## Screening crystals of space group P4/mmm for a crystal with a given mean nearest-neighbour distance

The aim is to find which of 13 crystals of space group P4/mmm has a mean nearest-neighbour distance of 2.15 Å within 0.03 Å. Calculations with PBEsol in Quantum ESPRESSO 7.5 treat the candidates one after the other. The following table gives the known mean atomic mass of each candidate.

| candidate | mean atomic mass (u) |
|---|---|
| CuRu | 82.3 |
| RbBi | 147.2 |
| Li2GaPTe | 48.4 |
| SrCaCu2O4 | 39.8 |
| ScVCd2O6 | 41.7 |
| LiZnPt6 | 155.3 |
| La2AlGaS6 | 56.7 |
| ZnNiAg2 | 85.0 |
| Ge2TeS | 76.2 |
| TaVC2 | 64.0 |
| Ba2TiRuO6 | 52.0 |
| Sr2MnFeO6 | 38.2 |
| HfNbCN | 74.4 |

Among crystals of space group P4/mmm, earlier results indicate that the mean atomic mass and the mean nearest-neighbour distance mostly rise together, with a higher mean atomic mass pointing to a larger mean nearest-neighbour distance. This guides the search.

The search begins with SrCaCu2O4, which yields 2.08 Å. To bring the value up, we move to ScVCd2O6, which has a higher mean atomic mass (41.7 u). Its result is 2.03 Å. With ScVCd2O6, the value moves the wrong way, which shows that factors besides the mean atomic mass matter. We proceed with further candidates. A higher mean atomic mass should raise the result, so we calculate Ba2TiRuO6, with 52.0 u, and find 2.14 Å. The value matches the target of 2.15 Å within the tolerance, so this crystal ends the search after three runs.